For TiTaO4 (Cmmm), the question is which biaxial strain in the (100) plane brings the maximum atomic spin moment to 0.486 μB, within 0.005 μB. Runs with PBE in VASP settle it. We are restricted to the settings -1.5, -0.75, 0, +0.75 and +1.5 %, since these are the only ones for which calculations can be run.

At 0 %, the starting point, the result is 0.508 μB. Too high, then. To learn which way the value moves, a second run is made at +1.5 %, yielding 0.556 μB. A linear estimate from the last two runs places the target near -0.69 %. We take the nearest available setting, -0.75 %, and obtain 0.485 μB. The result meets the target of 0.486 μB within the tolerance, which ends the search after three runs.